One candidate at a time, rVV10 calculations in the unnamed code give the maximum zone-centre phonon frequency without LO shift of 12 crystals of space group P-3m1 that contain selenium, with the aim of reaching 249 cm⁻¹ within 8 cm⁻¹.

Earlier calculations provide the mean nearest-neighbour distance for every candidate, as listed in the table.

| candidate | mean nearest-neighbour distance (Å) |
|---|---|
| Zr3Se2S4 | 2.62 |
| PtSn3Se8 | 2.73 |
| GeSnSe4 | 2.72 |
| ReTeSe | 2.62 |
| V3Se2S4 | 2.41 |
| ZrSnSe4 | 2.75 |
| TaSnSe2S2 | 2.63 |
| Ge3Se2S4 | 2.51 |
| TaWSe4 | 2.60 |
| CrSe2 | 2.51 |
| Ca2Al2Se5 | 2.56 |
| Zn2Al2Se5 | 2.48 |

Since earlier results for crystals of space group P-3m1 that contain selenium show that those with a larger mean nearest-neighbour distance mostly have a lower maximum zone-centre phonon frequency without LO shift, the mean nearest-neighbour distance of each candidate offered a guide to where its maximum zone-centre phonon frequency without LO shift would lie.

The search starts with PtSn3Se8, which gives a maximum zone-centre phonon frequency without LO shift of 229 cm⁻¹. The result lies below the target. The next candidate therefore has a smaller mean nearest-neighbour distance: TaSnSe2S2, at 2.63 Å, which gives 337 cm⁻¹. The last two results, joined by a straight line, point to a mean nearest-neighbour distance of about 2.71 Å. Running GeSnSe4 (2.72 Å), the nearest remaining, gives 244 cm⁻¹. This crystal is the one that was looked for, and the search ends after three runs.